**Searching crystals of three elements for a target band gap**

Which of 8 crystals of three elements has a band gap of 0.879 eV, within 0.200 eV? We calculate the band gap one candidate at a time with PBE+D3(BJ) in VASP 6.6.1. We took structures that had already been relaxed with LDA.

Below is the mean atomic mass for all candidates, known before the search starts.

| candidate | structure | mean atomic mass (u) |
|---|---|---|
| GeSeS | P1 | 61 |
| Si3Ge8C | Pm | 56 |
| MgSiO3 | R-3 | 20 |
| CdSnTe2 | R-3m | 122 |
| CsKO | half-Heusler | 63 |
| MgSiO3 | Pnma | 20 |
| Ge8Sn3C | Pm | 79 |
| GaAlP2 | P3m1 | 40 |

Among crystals of three elements, a higher mean atomic mass has mostly gone with a smaller band gap in earlier results. We use that to guide the choice.

First up is MgSiO3 (R-3), with a band gap of 6.510 eV. Being too high, this points towards a higher mean atomic mass. The candidate Ge8Sn3C, with a mean atomic mass of 79 u, gives 0.000 eV. From a straight line through the last two results, the target lies at a mean atomic mass of about 71 u. The best match left is CsKO, with 63 u, and it gives 2.056 eV. No candidate left to try has a mean atomic mass between 63 u and 79 u, which is where the results so far and the search rule place the wanted crystal. The search therefore ends without finding it. For reference, the closest value was 0.000 eV, for Ge8Sn3C.